# Pressure and the lattice parameter a of WP (Pnma)

At which pressure does the lattice parameter a of WP (Pnma) reach 5.647 Å, within 0.005 Å? PBE calculations in the unnamed plane-wave code answer this. The entries for this crystal cover 0, 3, 6 and 12 GPa and no other settings.

A first calculation at 3 GPa yields 5.724 Å.

The value so far is too high. Since pressure usually shortens the lattice parameters, the next run uses 6 GPa, which gives 5.696 Å.

A linear estimate through the last two points gives about 11.2 GPa, so the next run is at 12 GPa. It yields 5.648 Å.

This is within the tolerance of the target, and the search ends after three runs.